At which biaxial strain in the (111) plane does the density of Hf3N4 (I-43d) reach 12.731 g/cm³, within 0.020 g/cm³? We answer this with a series of PET-MAD-S 1.6 calculations in UPET. Only the settings -2, -1, 0, +1 and +2 % were available for the calculations, and any answer must be drawn from them.

At 0 %, the initial run gives 12.976 g/cm³. The value so far was too high. Because stretching a crystal usually lowers its density, the next run used +2 %, which gave 12.743 g/cm³. After two runs, the setting +2 % gives 12.743 g/cm³, which meets the target of 12.731 g/cm³.